The question here is which of 11 crystals of the CsCl type has an entropy at 298 K of 25.04 J/(K·mol of atoms), within 0.50 J/(K·mol of atoms). The entropy at 298 K is calculated for one candidate at a time with PET-OMAD-S in UPET 0.3.1.

Each candidate's volume per atom has been calculated before, and the table below summarizes these results.

```
candidate  volume per atom (Å³)
NbMo                       16.3
ScPt                       17.3
MgRh                       14.6
GaRu                       13.3
ScCd                       21.1
ScNi                       15.2
ScPd                       17.4
CsCl                       33.5
YMg                        26.5
MgAu                       17.2
TiFe                       12.4
```

Earlier results for crystals of the CsCl type indicate that a larger volume per atom mostly goes with a higher entropy at 298 K, and the workflow uses this to choose among the candidates.

The first candidate is YMg, whose entropy at 298 K comes out as 36.80 J/(K·mol of atoms). With the last result too high, NbMo is chosen next for its smaller volume per atom of 16.3 Å³. Its calculation gives 30.36 J/(K·mol of atoms). This is too high, so the next candidate should have a smaller volume per atom. The choice is GaRu, whose volume per atom is 13.3 Å³, and it gives 32.54 J/(K·mol of atoms). Against the rule of thumb, the result for GaRu lies further from the target than before, so the volume per atom does not account for everything. The search proceeds. Since the result lies above the target, a crystal with a smaller volume per atom is taken next: TiFe, at 12.4 Å³, which gives 24.84 J/(K·mol of atoms). With this value the crystal meets the requirement, and no further candidates need to be calculated.